Locating a crystal with a given band gap among films that contain lead

Using PBE in VASP, we calculate the band gap of 15 films that contain lead one at a time until one comes to 2.42 eV, within 0.07 eV.

The mean nearest-neighbour distance of each candidate is known from earlier calculations and is listed below.

| candidate | crystal structure | film | mean nearest-neighbour distance (Å) |
|---|---|---|---|
| CdPbTe2(100) | Pmn2_1 | 4.6 Å | 2.9884 |
| PbSe(110) | rock salt | 6.5 Å | 3.0267 |
| SnPb4Se5(11-20) | R-3m | 4.4 Å | 2.8321 |
| Cs2PbCl6(111) | Fm-3m | 6.3 Å | 2.8161 |
| TiSnPb2O6(100) | I4/m | 5.7 Å | 1.9941 |
| SnPbTe2(110) | P4/mmm | 16.2 Å | 3.1440 |
| SnPb4Te4Se(100) | Imm2 | 9.1 Å | 3.0047 |
| Si3Pb2C5(100) | C2 | 15.0 Å | 1.9316 |
| Ba2PbO4(001) | I4/mmm | 6.7 Å | 2.3849 |
| SiPb(10-10) | wurtzite | 7.7 Å | 2.6959 |
| Pb2SeS(110) | P4/mmm | 9.0 Å | 2.9436 |
| Mg2Pb(110) | antifluorite | 19.6 Å | 2.9715 |
| Sr2Ag2PbAs(11-20) | P-6m2 | 4.7 Å | 2.8870 |
| MgPb(11-20) | R-3m | 5.3 Å | 3.1057 |
| SnPb2SeS2(010) | Cm | 4.3 Å | 2.7147 |

We choose with a rule drawn from earlier results for films that contain lead: a larger mean nearest-neighbour distance mostly means a smaller band gap.

We start with SnPbTe2(110), whose band gap comes out as 0.35 eV. The value is below the target, so we turn to a crystal with a smaller mean nearest-neighbour distance. For TiSnPb2O6(100), at 1.9941 Å, the result is 2.43 eV. That matches 2.42 eV within the tolerance, so this crystal is the one sought, found after two runs.